The question addressed here is which pressure yields a lattice parameter a of 3.4895 Å for Zr2Ge2TeO (P4mm), within 0.0040 Å. It is answered by PBE calculations in VASP. Only the settings 0, 2.5, 5, 7.5 and 10 GPa could be sampled in the runs.

A first run at 0 GPa gives 3.5375 Å. The last value was found to be too high. This points to the side of 2.5 GPa, because pressure usually shortens the lattice parameters, and a value of 3.5126 Å was obtained with that setting.

Assuming a linear dependence between the last two points, the target would be reached at about 4.8 GPa. At 5 GPa, the nearest setting available, 3.4900 Å is obtained. The target value, 3.4895 Å, is thus reached within the tolerance, and the search was stopped.